Which thickness of a film with (010) faces brings CaHfSi2 (Amm2) to the desired density of states at the Fermi level

I looked for the thickness of a film with (010) faces at which CaHfSi2 (Amm2) has a density of states at the Fermi level of 0.669 states/eV per atom, allowing 0.020 states/eV per atom either way, using LDA in GPAW. Runs are possible only at the following settings: 4, 6, 8 and 10 Å.

A first run at 10 Å gave a value of 0.570 states/eV per atom.

8 Å was tried next, because the first run, made at the end of the range of settings, gave a value that was too low and left candidates on one side only. It gave 0.681 states/eV per atom.

With this result the target is met within the tolerance, after two runs.